The question is at which biaxial strain in the (0001) plane the mean nearest-neighbour distance of GeSnSe3S (P3m1) reaches 2.5910 Å, within 0.0010 Å. We answer it with PBE+D3(BJ) calculations in VASP 6.6.1. For this question, the choice is limited to -2.4, -1.6, -0.8 and 0 %, since those are the only settings at which runs are possible.

The first run, at -0.8 %, gives 2.6002 Å.

The current value is too high, and stretching a crystal usually moves its atoms apart. This points to -1.6 % as the next setting. The run gives 2.5916 Å.

That meets the target within the tolerance, which ends the search after two runs.